At which pressure does the shortest interatomic distance of CuI (zinc blende) come to 2.66 Å, to within 0.01 Å? This is answered here by PBE calculations using the unnamed code. Calculations are available only at the settings -2, -1, 0, 0.9, 2.1, 4.5, 15, 22.5 and 30 GPa.

The first run, at 2.1 GPa, gives 2.59 Å.

So far the value is too low. It is known that pressure usually brings the atoms closer together, and the search is therefore moved to 0 GPa, where 2.63 Å results.

On a straight line through the last two results the target lies near -1.58 GPa. This is approximated by -2 GPa, which gives 2.69 Å.

A straight line through the last two runs reaches the target at about -1.00 GPa. The nearest available setting, -1 GPa, gives 2.66 Å.

With this result inside the tolerance, the search is complete after four runs.